## Finding the pressure that gives LaInSb (I4_1md) the right mean nearest-neighbour distance

To settle which pressure yields a mean nearest-neighbour distance of 3.070 Å for LaInSb (I4_1md), within 0.002 Å, a series of PBE calculations was run in SIESTA. Runs are available at 0, 0.5, 1, 1.5 and 2 GPa and at no other settings.

To begin with, a run at 0 GPa gives 3.082 Å.

So far the result is too high. Physics offers a guide here: pressure usually brings the atoms closer together. Following that hint, the next run uses 0.5 GPa and yields 3.070 Å. With that, the target of 3.070 Å is met within the tolerance, and two runs turned out to be enough.